Searching crystals of the Cu3Au type that contain mercury for a target elastic constant C44

I ask which of 9 crystals of the Cu3Au type that contain mercury has an elastic constant C44 of 60.84 GPa, within 2.00 GPa, and calculate the elastic constant C44 one candidate at a time with PBEsol in VASP.

I start from the mean nearest-neighbour distance values of the candidates, known from earlier calculations and collected in the following table.

```
candidate  mean nearest-neighbour distance (Å)
HgPd3                                     2.81
NaHg3                                     3.20
LaHg3                                     3.31
Ti3Hg                                     2.88
Li3Hg                                     2.89
TaHg3                                     3.02
Mg3Hg                                     3.08
Ag3Hg                                     2.92
ZrHg3                                     3.09
```

Among crystals of the Cu3Au type that contain mercury, a larger mean nearest-neighbour distance has mostly gone with a lower elastic constant C44 in earlier results, and I rely on this to choose among the candidates. I begin with ZrHg3 and find an elastic constant C44 of 50.16 GPa. With the result below the target, I move to TaHg3, whose mean nearest-neighbour distance of 3.02 Å is smaller. The calculation gives 61.01 GPa. I therefore take this crystal as the one I was looking for, since its result meets the target within the tolerance. In total I made two runs.